NbW (Amm2): setting the volume per atom by strain along [001] under uniaxial stress

The goal is the strain along [001] under uniaxial stress at which NbW (Amm2) has a volume per atom of 16.820 Å³, to within 0.006 Å³. Runs use r2SCAN in VASP. Only the settings -1.6, -0.8, 0, +0.8 and +1.6 % are available for runs.

The first run, at +1.6 %, gives 16.882 Å³. So far the result is too high. It is known that stretching a crystal usually gives it more volume, so 0 % is the next setting to try. It gives 16.817 Å³. The result lies within the tolerance, and the search ends after two runs.